### Search over pressure for the wanted minimum direct gap of CuAgCl2 (R3m)

We want the pressure at which the minimum direct gap of CuAgCl2 (R3m) comes to 1.695 eV, give or take 0.003 eV, and we are finding it with GFN1-xTB in tblite. For now, the set of settings we can run is limited to 0, 1.5, 3 and 6 GPa.

At 6 GPa, the starting point, the result is 1.359 eV.

A value that is too low from the very end of the range narrows things down to one side. Our next run therefore used 3 GPa, and it returned 1.671 eV.

Since the last step was in the right direction but too short, we pushed on to 1.5 GPa, which gives 1.694 eV.

This is close enough to the target of 1.695 eV, and we stop after three runs.